The search varies the pressure until the lattice parameter c of TiCl2 (CdI2 type) matches 6.14 Å within 0.01 Å, using PBE+D3(BJ) in VASP. Only the settings 0, 0.5, 1 and 1.5 GPa are available for this search.

The first run, at 0 GPa, gives 6.24 Å.
The current value is too high. It is known that pressure usually shortens the lattice parameters. This points the search to 1 GPa, and the run there gives 6.14 Å.
The value falls within the tolerance of the target, which ends the search.